This entry searches 13 crystals of space group P3m1 for a maximum zone-centre phonon frequency without LO shift of 637.8 cm⁻¹, allowing a deviation of 30.0 cm⁻¹. Each candidate is calculated separately with PET-OMat-S in UPET 0.3.1.

Earlier calculations provide the volume per atom for every candidate. These values are given in the following table.

```
candidate   volume per atom (Å³)
AlGaIn4N6                   14.4
MnMoH                        9.6
CrW3N4                      11.6
V3Ga2WC2                    12.4
AlGa5As2P4                  22.2
B8Sb3As4N                   14.8
ZrHfGeSe6                   22.5
Ti5TaC4                     12.5
Ni3CuAg2                    13.4
Cr2WMoN4                     9.3
AuPdSn2                     22.2
AlGaBi2                     33.8
ZrTiVN3                     10.2
```

Among crystals of space group P3m1, a larger volume per atom has generally gone together with a lower maximum zone-centre phonon frequency without LO shift in earlier results, and the search makes use of this.

Starting with CrW3N4, one obtains a maximum zone-centre phonon frequency without LO shift of 707.6 cm⁻¹. A larger volume per atom is called for, as the last value was too high. For Ni3CuAg2, with a volume per atom of 13.4 Å³, the calculation gives 271.8 cm⁻¹. The last two results, joined by a straight line, suggest a volume per atom of about 11.9 Å³. Among the candidates not yet calculated, V3Ga2WC2 (12.4 Å³) is closest. It gives 673.1 cm⁻¹. Being too high, this result points to a crystal with a larger volume per atom. The choice falls on Ti5TaC4 (12.5 Å³), which yields 665.7 cm⁻¹. This value agrees with the target of 637.8 cm⁻¹ within the tolerance, so this crystal is the one sought.